## Searching crystals that contain indium for a target band gap

Which of 11 crystals that contain indium has a band gap of 3.1 eV, within 0.1 eV? The band gap is calculated for one candidate at a time with r2SCAN in GPAW. Before these calculations, the structures had been relaxed with a different method, PBEsol.

The candidates are listed below together with their mean atomic mass, which does not need to be calculated.

| candidate | structure | mean atomic mass (u) |
|---|---|---|
| ScInSi2O7 | C2 | 30 |
| ScAl2In3N6 | P31m | 44 |
| CuInS2 | I-42d | 61 |
| InAuTe2 | P3m1 | 142 |
| LiIn | CsCl type | 61 |
| InCuO2 | P6_3/mmc | 53 |
| In2Ni3Pd | P-6m2 | 85 |
| Ga3In3As2N4 | P3m1 | 63 |
| InCu2Ag | F-43m | 87 |
| ScInN2 | I-42d | 47 |
| AlIn2B3As6 | Cm | 62 |

Among crystals that contain indium, a higher mean atomic mass has mostly gone with a smaller band gap in earlier results. This trend guides the choice of candidates.

1. The search begins with AlIn2B3As6, which gives 0.3 eV.
2. Because the value is too low, the search turns to ScInSi2O7, which has a lower mean atomic mass (30 u). The calculation gives 4.3 eV.
3. By a straight line through the two latest results, the target lies near a mean atomic mass of 40 u. So next is ScAl2In3N6, at 44 u: 1.7 eV.

The search over three runs did not find the crystal it was looking for. Based on the guiding rule and the values obtained, its mean atomic mass should lie between 30 u and 44 u. No untried candidate falls in this window. The value closest to the aim was 4.3 eV, for ScInSi2O7.